Runs with MACE-MPA-0 in MACE are used to determine the share of Nb replaced by Ta at which Nb2As3P (C2/m) has a density of 8.00 g/cm³, within 0.10 g/cm³. Runs can be carried out at 0, 25, 50, 75 and 100 %, and nowhere in between.

A first run at 50 % yields 8.30 g/cm³.

This is too high, and a single run does not show which way to move, so a second run is made at 100 %. It gives 9.64 g/cm³.

Reversing direction, the next run at 25 % gives 7.63 g/cm³.

The target of 8.00 g/cm³ falls between the results of two adjacent settings, 25 % and 50 %, and no available setting lies between these. Neither result is within the tolerance. The best available is 50 %, giving 8.30 g/cm³, and a straight-line estimate places the target near 39 %.